Finding a crystal with a given electron affinity among films that contain indium

Among 11 films that contain indium, which one has an electron affinity close to 3.6 eV? We accept anything within 0.1 eV. Each run is an RPBE calculation in SIESTA 5.4.2. The atoms were not relaxed in these runs. That step had been done before, with PBEsol. Here is the band gap of each candidate. We know these from earlier calculations.

| candidate | crystal structure | film | band gap (eV) |
|---|---|---|---|
| AlIn2Cu3O6(100) | C2/m | 15.2 Å | 0.485 |
| YSc2InN4(100) | I-4m2 | 9.3 Å | 1.084 |
| GaInAs2(11-20) | R3m | 6.2 Å | 0.380 |
| AlInSbP(11-20) | R3m | 4.2 Å | 1.786 |
| GaInN2(100) | Pmn2_1 | 5.0 Å | 0.739 |
| AlInO3(010) | Cc | 12.1 Å | 2.229 |
| ScGaInN3(11-20) | P3m1 | 9.5 Å | 0.196 |
| InCu3O2(0001) | R-3m | 6.5 Å | 0.956 |
| Y2AlInN4(11-20) | P3m1 | 7.2 Å | 1.400 |
| ScInN2(010) | Pna2_1 | 7.0 Å | 1.680 |
| AlGa3In2As6(10-10) | P31m | 18.4 Å | 0.968 |

Earlier results give us a hint for films that contain indium. Those with a larger band gap mostly have a smaller electron affinity. We let this guide the choice.

Take AlInSbP(11-20) first. It gives 3.3 eV. We fell short. So we pick ScInN2(010), which has a smaller band gap of 1.680 eV. The result is 2.3 eV. With ScInN2(010), we got further from the target. The rule of thumb did not hold here. The band gap clearly is not the whole story. We fell short. So we pick GaInN2(100), which has a smaller band gap of 0.739 eV. The result is 4.2 eV. A linear estimate from the last two points says the band gap should be about 1.036 eV. The closest remaining candidate is YSc2InN4(100), with 1.084 eV. Its result is 2.2 eV. Use the last two results for a linear estimate. It gives a band gap near 0.843 eV. The best match left is InCu3O2(0001), at 0.956 eV, which gives 3.6 eV. That result falls inside the tolerance. The search ends here with this crystal, after five runs.